Search for the thickness of a film with (100) faces that yields a target surface energy in TaAs2 (C2/m)

A target surface energy of 1.30 J/m² for TaAs2 (C2/m), within 0.02 J/m², is approached by varying the thickness of a film with (100) faces, with each run computed using PBEsol in GPAW. No settings other than 4.1, 8.1, 12.2 and 16.2 Å were available for the calculations.

An initial run at 8.1 Å yields 1.70 J/m². A value above the target is obtained, so a second point is required to establish the trend. At 4.1 Å, 1.31 J/m² results. With this value, the target of 1.30 J/m² is reached within the tolerance after two runs, and the search was stopped.